Using GPAW 26.7.0 with r2SCAN, I went through 9 crystals that contain sulfur one at a time to find one with a maximum zone-centre phonon frequency without LO shift of 328.58 cm⁻¹, within 4.00 cm⁻¹.

We already have the mean nearest-neighbour distance for all candidates from earlier calculations:

| candidate | mean nearest-neighbour distance (Å) |
|---|---|
| Zn3HgSe2S2 (P3m1) | 2.393 |
| Hg3Se2S (I-4m2) | 2.635 |
| CdS (zinc blende) | 2.542 |
| ZnS (wurtzite) | 2.328 |
| CdZnS2 (P3m1) | 2.383 |
| Mg3ZnS4 (Pm-3m) | 2.585 |
| LaS (rock salt) | 2.944 |
| MgHg2S3 (P3m1) | 2.514 |
| ZnCd2SeS2 (I-4m2) | 2.469 |

The choice leans on earlier results for crystals that contain sulfur, where a larger mean nearest-neighbour distance has mostly meant a lower maximum zone-centre phonon frequency without LO shift.

1. The first run is for Mg3ZnS4: 315.54 cm⁻¹.
2. The result is below the target, so the next candidate should have a smaller mean nearest-neighbour distance. CdS has 2.542 Å and comes out at 229.61 cm⁻¹.
3. Against the rule of thumb, CdS moved away from the target. Mean nearest-neighbour distance is a guide, not the whole story. Since the value is too low, the next candidate should have a smaller mean nearest-neighbour distance. For ZnS (2.328 Å), the result is 341.76 cm⁻¹.
4. A straight line through the last two results puts the target at a mean nearest-neighbour distance of about 2.353 Å. Among the remaining candidates, CdZnS2 comes nearest, at 2.383 Å. It gives 328.49 cm⁻¹.

That matches the target of 328.58 cm⁻¹, and the search is done after four runs.